This section looks for the strain along [010] under uniaxial stress at which the minimum direct gap of TaAlO4 (Pbcn) is 3.243 eV, within 0.010 eV. All runs use PBEsol in VASP. The accessible settings are limited to -2, -1, 0, +1 and +2 %, and no intermediate values can be run.

The search starts at 0 %, which gives 3.351 eV. A second run at −1 % is needed, as the value is too high and one point does not show the direction. It gives 3.410 eV. From a linear estimate through the last two runs, the target lies near +1.8 %. The run at +2 %, the closest available, gives 3.238 eV. Here the result falls within the tolerance, which concludes the search.